# The pressure needed for a set volume per atom of SbTe3 (R3m)

Goal: the pressure at which SbTe3 (R3m) has a volume per atom of 29.487 Å³, within 0.200 Å³. Calculations with PBE+D3 in CP2K. The settings are limited to 0, 2, 4 and 8 GPa.

Start at 0 GPa, giving 31.787 Å³. The result so far is too high, and pressure lowers the volume per atom. 4 GPa is therefore next and gives 29.448 Å³. This lies within tolerance. No further runs are needed.